This page records a search for the share of Ta replaced by V at which the heat capacity at 300 K of TaB2 (P6/mmm) comes to 15.46 J/(K·mol of atoms), with a tolerance of 0.20 J/(K·mol of atoms). All runs use PBEsol in VASP 6.6.1. The set of possible runs is fixed: 0, 33.3, 66.7 and 100 %.

A first calculation at 100 % yields 15.20 J/(K·mol of atoms).

The first run used the setting at one end of the range, and its value came out too low. That leaves only the settings on one side, so 66.7 % is tried next. It gives 15.95 J/(K·mol of atoms). The target of 15.46 J/(K·mol of atoms) sits between the values for the adjacent settings 66.7 % and 100 %, and neither lies within the tolerance. The search therefore stops with no setting found. The best of the two is 100 %, at 15.20 J/(K·mol of atoms), and linear interpolation suggests the target would be reached at about 88 %.